## Finding the biaxial strain in the (0001) plane for a set elastic constant C11 in NaInO2 (R-3m)

The search varies the biaxial strain in the (0001) plane until the elastic constant C11 of NaInO2 (R-3m) matches 195.10 GPa within 2.00 GPa, using PBEsol in Quantum ESPRESSO. Only the settings 0, +1.2, +2.4 and +3.6 % are available for this search.

The first run, at 0 %, gives 222.95 GPa.

The first result, from a setting at the end of the range, lies above the target. The remaining settings all lie on one side, and the search picks +1.2 % from them. This run returns 208.74 GPa.

By a linear estimate from the last two runs, the target lies at about +2.4 %. At the nearest setting, +2.4 %, the result is 194.81 GPa.

The value falls within the tolerance of the target, which ends the search.